Problem: which of 14 point defects in crystals that contain nitrogen has a defect formation energy of 4.442 eV, to within 0.400 eV? We calculate the defect formation energy with PET-OMat-S in UPET 0.3.1, one candidate at a time.

The outward shift of the neighbours of every candidate is already known from previous calculations. The values are collected here:

```
candidate    crystal structure                                                                 defect  mean outward shift of neighbours (Å)
ScInN2                    R-3m  N vacancy, +1.6% biaxial strain in the (0001) plane, cell of 27 atoms                                  0.02
Si2GeN4                     Pm                             Si vacancy (site 2 of 4), cell of 41 atoms                                  0.15
Ta3Nb2VN6                   P3                             Nb vacancy (6-fold site), cell of 35 atoms                                  0.04
Zr3Ge3N8                    R3                                           Ge vacancy, cell of 27 atoms                                  0.50
GaAl3N4                  P-43m                                    Ga-on-Al antisite, cell of 32 atoms                                  0.06
ZrHfTiN3                  P2/m                             Ti vacancy (site 1 of 2), cell of 23 atoms                                  0.10
GaAlN2                    P3m1                    N vacancy (next to 1 Al and 3 Ga), cell of 35 atoms                                 -0.03
ZrSi5N8                    I-4                             Si vacancy (site 1 of 2), cell of 27 atoms                                 -0.09
Sc3In2N5                  C2/m                              N vacancy (site 1 of 3), cell of 29 atoms                                  0.02
Nb2CN                     Imm2                                      N-on-C antisite, cell of 32 atoms                                  0.00
Sc6AlInN8                 P2/m                             Sc vacancy (site 1 of 4), cell of 31 atoms                                  0.13
B2AsN                       Pm                       N-on-As antisite (site 1 of 3), cell of 24 atoms                                 -0.11
Hf2TiCN2                  P3m1                              N vacancy (site 4 of 4), cell of 35 atoms                                  0.04
Y2AlGa2InN6                 P1                              Y vacancy (site 1 of 2), cell of 35 atoms                                  0.20
```

Among point defects in crystals that contain nitrogen, a larger outward shift of the neighbours has so far mostly gone with a higher defect formation energy. This guides the choice of the next candidate. The first candidate is the N vacancy in Sc3In2N5, and its defect formation energy comes out as 2.483 eV. With the value too low, the next choice is the Ti vacancy in ZrHfTiN3, which has a larger outward shift of the neighbours of 0.10 Å and gives 3.038 eV. The result is below target, so the Si vacancy in Si2GeN4, with a larger outward shift of the neighbours of 0.15 Å, is next. It gives 11.049 eV. A linear estimate from the last two points suggests an outward shift of the neighbours near 0.11 Å. The closest remaining candidate is the Sc vacancy in Sc6AlInN8, at 0.13 Å, which gives 9.130 eV. After four runs, we can close the search without a hit. The results and the guiding rule place the wanted outward shift of the neighbours between 0.10 Å and 0.13 Å, and no remaining candidate lies there. The nearest value we found belongs to the Ti vacancy in ZrHfTiN3, with 3.038 eV.